Finding a crystal with a chosen volume per atom among crystals that contain magnesium

Calculations with PET-MAD-S 1.6 in UPET are used to find which of 9 crystals that contain magnesium reaches a volume per atom of 22.4 Å³, within 0.2 Å³. We go through the candidates one by one.

The mean atomic mass of every candidate is known beforehand and is shown below.

```
candidate      structure  mean atomic mass (u)
MgCd2HgS4           Amm2                 72.24
BaMgBr2F2             Cm                 59.91
Mg3As2P4           P-43m                 38.52
MgGe2SnSb4            Cm                 96.91
Mg3Cd3TeSe2S3       P31m                 65.99
MgZn3CdSe5           R3m                 72.77
MgCd3Se2S2            Cm                 72.95
MgAg2GeS4            I-4                 55.11
BaMg2Pb           P4/mmm                 98.28
```

For crystals that contain magnesium, earlier results suggest a pattern. Where the mean atomic mass is higher, the volume per atom is mostly larger as well. We let this guide the search.

First in line is BaMgBr2F2. The calculated volume per atom is 23.5 Å³.

That is too high, so next we pick a crystal with a lower mean atomic mass: MgAg2GeS4, at 55.11 u. It gives 22.4 Å³.

The result lies within the tolerance, so we have found the crystal we wanted after two runs.